It was to be found at which biaxial strain in the (010) plane the strain normal to the plane of SiGe (Cm) comes to 0.594 %, within 0.090 %. For this, calculations were run with Tersoff in LAMMPS 22 Jul 2025. The answer has to be looked for among -1.6, -0.8, +0.8 and +1.6 %, since runs are possible at these settings only.

First, a run at +0.8 % was made, giving −0.434 %. Because the result so far was too low and a crystal that is stretched in a plane usually gets thinner across it, −0.8 % was chosen next. It gave 0.431 %.

The last step went the right way but not far enough, so −1.6 %, further on, was run next. It gave 0.874 %. Neither −1.6 % nor −0.8 % gives a result within the tolerance, although the target of 0.594 % lies between their results and no available setting lies between them. The closest value, 0.431 %, was obtained with −0.8 %. The target would be reached at about −1.09 % on a straight line between the two.